The aim was to find the pressure at which the volume per atom of ZrRu (CsCl type) reached 16.816 Å³, within 0.030 Å³. Calculations with r2SCAN in the unnamed plane-wave code were used. Runs were possible only at 0, 2, 4, 6 and 8 GPa.

The search started at 8 GPa, which gave 16.661 Å³. The last value came out too low. As pressure lowers the volume per atom, the appropriate side was clear, and 4 GPa produced 16.976 Å³.

A straight line through the two latest runs gave about 6.0 GPa for the target, so the next run was at 6 GPa, the closest available. It gave 16.815 Å³. The tolerance was met at this point, and the search for 16.816 Å³ was complete.

The table below records every run from this study in the order it was carried out.

```
pressure (GPa)  volume per atom (Å³)
8                             16.661
4                             16.976
6                             16.815
```